This section describes a search among 10 crystals of space group P4/nmm that contain oxygen for a lattice parameter a of 3.9659 Å (tolerance 0.0070 Å). Candidates were calculated sequentially with rev-vdW-DF2 in VASP 6.6.1. Known values of mean atomic mass for the candidates are collected in the table below.

<table>
<tr><th>candidate</th><th>mean atomic mass (u)</th></tr>
<tr><td>ZnSn2O3</td><td>58</td></tr>
<tr><td>SrSn2O3</td><td>62</td></tr>
<tr><td>Bi2S2O</td><td>100</td></tr>
<tr><td>Bi2Se2O</td><td>118</td></tr>
<tr><td>BiBrO</td><td>102</td></tr>
<tr><td>MgSn2O3</td><td>52</td></tr>
<tr><td>ZnCu2O3</td><td>40</td></tr>
<tr><td>CdO</td><td>64</td></tr>
<tr><td>FeCuTeO</td><td>66</td></tr>
<tr><td>FeCuSO</td><td>42</td></tr>
</table>

The choice of the next candidate draws on earlier results for crystals of space group P4/nmm that contain oxygen, in which a higher mean atomic mass was mostly accompanied by a larger lattice parameter a.

We began with Bi2Se2O, obtaining a lattice parameter a of 4.0619 Å. Being above the target, this result points to a lower mean atomic mass. Bi2S2O, with 100 u, was therefore calculated next and gives 3.9687 Å. This is the crystal sought, identified after two runs.